The minimum direct gap of ZrHfPb2O6 (P4mm) should come to 2.62 eV, within 0.01 eV. The biaxial strain in the (001) plane that achieves this is sought with PBEsol in SIESTA. Before these calculations, all structures had been relaxed with PBE. Runs are possible only at -0.5, 0, +0.5 and +1 %.

Starting at 0 % yields 2.56 eV. Too low so far. With a single point the direction is unknown, so +0.5 % is tried next, giving 2.52 eV. Drawing a straight line through the last two results puts the target at about −0.75 %. The run at −0.5 %, the nearest setting, gives 2.62 eV. This lies within the tolerance. Done in three runs.